## The longitudinal speed of sound of crystals of two elements and the search for a target value

Here 13 crystals of two elements are screened for a longitudinal speed of sound of 5.867 km/s, within 0.100 km/s. The longitudinal speed of sound of each candidate is computed separately with PET-OMat-S in UPET.

The table below gives the known mean atomic mass for every candidate.

| candidate | structure | mean atomic mass (u) |
|---|---|---|
| Sc4Te3 | R-3m | 80.37 |
| TaB2 | P6/mmm | 67.52 |
| TaW5 | Cmmm | 183.36 |
| MoP | I4_1md | 63.46 |
| TaAl12 | Im-3 | 38.83 |
| InSb | wurtzite | 118.29 |
| CoCu4 | R-3m | 62.62 |
| HfNb | P2_1/m | 135.70 |
| MnZn6 | Cmmm | 63.89 |
| Si5Pb3 | Pmm2 | 95.25 |
| YPt2 | cubic Laves | 159.69 |
| Mn3Fe5 | Cmm2 | 55.50 |
| LaBi3 | Cu3Au type | 191.46 |

Within crystals of two elements, earlier results show a trend. Those whose mean atomic mass is higher mostly have a longitudinal speed of sound that is lower. This trend guides which candidate is taken next.

1. The first calculation is for InSb. It yields a longitudinal speed of sound of 3.494 km/s.
2. Being below the target, this calls for a candidate with a lower mean atomic mass. TaAl12, at 38.83 u, gives 5.910 km/s.

The result meets the target of 5.867 km/s within the tolerance. This crystal is the one sought, and the search ends after two runs.